**Lattice parameter c of SiH9C3Cl (P2_1/m) as a function of pressure**

Target: a lattice parameter c of 5.9092 Å (tolerance 0.0300 Å) for SiH9C3Cl (P2_1/m), adjusted through the pressure. Method: HSE06+D3, VASP 6.6.1. Calculations are available only at 0, 2, 4 and 8 GPa.

The first run, at 2 GPa, gives 6.2439 Å.
Because pressure usually shortens the lattice parameters and the present value is too high, setting 4 GPa was taken next. It gave 6.0971 Å.
The last two results, connected by a straight line, meet the target at about 6.6 GPa. At 8 GPa, the closest available setting, the result is 5.9049 Å.
The result agrees with the target of 5.9092 Å within the tolerance, so no further runs were made.